Target: a density of 3.1 g/cm³, within 0.2 g/cm³. Candidates: 13 crystals of two elements. Method: r2SCAN+rVV10 in VASP 6.6.1, one candidate at a time.

For all candidates, the mean atomic mass is known in advance:

| candidate | mean atomic mass (u) |
|---|---|
| ReO3 (ReO3 type) | 58.6 |
| Si3Ge (R3m) | 39.2 |
| BAs (wurtzite) | 42.9 |
| BP (zinc blende) | 20.9 |
| MoBr6 (Im-3m) | 82.2 |
| RuP2 (Pnnm) | 54.3 |
| GeC (wurtzite) | 42.3 |
| NiSi2 (fluorite) | 38.3 |
| Ta2N (R-3m) | 125.3 |
| SiSn (I-4m2) | 73.4 |
| MnB2 (P6/mmm) | 25.5 |
| NbP (I4_1md) | 61.9 |
| Ge3C (Imm2) | 57.5 |

In earlier results for crystals of two elements, the mean atomic mass and the density mostly rise together. A higher mean atomic mass points to a higher density. This guides the search.

The search begins with NbP, which gives 6.4 g/cm³. The result is above the target. Next is NiSi2, whose mean atomic mass is lower, at 38.3 u. It gives 4.9 g/cm³. Above the target, so we move to a lower mean atomic mass. BP has 20.9 u and gives 3.0 g/cm³. This is the crystal the search looked for.